My aim was to find the share of As replaced by P for which the volume per atom of AlAs (rock salt) comes to 16.2 Å³ with an accuracy of 0.1 Å³. I did this with PET-OMat-S in UPET 0.3.1. I could only run the calculations at 0, 25, 50, 75 and 100 %.

I began with a run at 75 %, which gave 17.0 Å³. The first result was too high. To see which direction would bring it down, I also calculated at 100 % and got 16.2 Å³. The result is within the tolerance, which ended the search after two runs.